The question is at which strain along [100] under uniaxial stress the mean nearest-neighbour distance of BaHfGe2Cl (Cc) reaches 2.707 Å, within 0.001 Å. Calculations with PET-MAD-S 1.6 in UPET answer it. Only the settings -2.4, -1.2, 0, +1.2 and +2.4 % are available for runs.

The first setting is 0 %. It yields 2.702 Å.

Status: the value is too low. Known relation: stretching a crystal usually moves its atoms apart. Next setting: +1.2 %. Result: 2.707 Å. This lies within the tolerance. The search ends after two runs.